Among 8 crystals of two elements, a crystal is sought whose shear modulus lies within 1.0 GPa of 41.0 GPa. The shear modulus is obtained candidate by candidate from bond-order calculations in LAMMPS.

The candidates and their mean nearest-neighbour distances, as known from earlier calculations, are summarised below.

```
candidate           mean nearest-neighbour distance (Å)
ZnTe (zinc blende)                               2.6105
GaAs (zinc blende)                               2.4526
CdTe (zinc blende)                               2.8080
CdSe (zinc blende)                               2.6170
GaAs (wurtzite)                                  2.4526
ZnTe (wurtzite)                                  2.6109
CdTe (wurtzite)                                  2.8077
CdTe (P3_121)                                    2.8494
```

Among crystals of two elements, earlier results indicate that a larger mean nearest-neighbour distance mostly goes with a lower shear modulus. The selection of candidates is guided accordingly. The first candidate is ZnTe (wurtzite), whose shear modulus comes out as 21.5 GPa. Because the result is too low, a candidate with a smaller mean nearest-neighbour distance followed, namely GaAs (zinc blende) with 2.4526 Å. The calculated value is 40.8 GPa. This crystal is therefore the one sought, and the search is concluded after two runs.